Screening crystals of space group R3m by maximum zone-centre phonon frequency without LO shift

To find which of 10 crystals of space group R3m reaches a maximum zone-centre phonon frequency without LO shift of 174.4 cm⁻¹ within 20.0 cm⁻¹, calculations with PET-OMat-S in UPET 0.3.1 are made candidate by candidate.

The mean nearest-neighbour distance of each candidate is known from earlier calculations and is listed below.

<table>
<tr><th>candidate</th><th>mean nearest-neighbour distance (Å)</th></tr>
<tr><td>Al2Ni2Cu3</td><td>2.4893</td></tr>
<tr><td>TiNbAl3Ni3</td><td>2.5025</td></tr>
<tr><td>Al4InP4N</td><td>2.2633</td></tr>
<tr><td>Ni3Ag3Sn2</td><td>2.6521</td></tr>
<tr><td>Al4InAs4N</td><td>2.3326</td></tr>
<tr><td>Sc5B2N7</td><td>1.8821</td></tr>
<tr><td>Al4InSb4N</td><td>2.4887</td></tr>
<tr><td>CuRuTeSe</td><td>2.6077</td></tr>
<tr><td>LaCu4Pd</td><td>2.6493</td></tr>
<tr><td>Nb3V3Fe2</td><td>2.5960</td></tr>
</table>

Among crystals of space group R3m, a larger mean nearest-neighbour distance has mostly gone with a lower maximum zone-centre phonon frequency without LO shift in earlier results, and this guides the search. To begin with, Al4InSb4N is calculated and yields 687.8 cm⁻¹. Too high a result calls for a larger mean nearest-neighbour distance, and LaCu4Pd, with 2.6493 Å, gives 263.7 cm⁻¹. Since the result is too high, the next candidate has a larger mean nearest-neighbour distance. This is Ni3Ag3Sn2, at 2.6521 Å, and it gives 190.8 cm⁻¹. Since this is within the tolerance of the target value, this crystal is the one that was looked for, found after three runs.